For GaSb (zinc blende), we seek the shear strain between [001] and [110] that yields a band gap of 0.76 eV to within 0.01 eV, by means of mBJ calculations in VASP 6.6.1. Prior to these calculations, all structures were relaxed using r2SCAN. Runs are available exclusively at 0, +1.2, +2.4 and +3.6 %, and no intermediate settings were examined.

A first run is performed at 0 % and gives 0.82 eV.

The starting setting lay at the end of the available range and produced a value that was too high. Only settings on one side are thus admissible, and +1.2 %, tested next, gives 0.77 eV. This value meets the target within the tolerance, and no further calculations are required.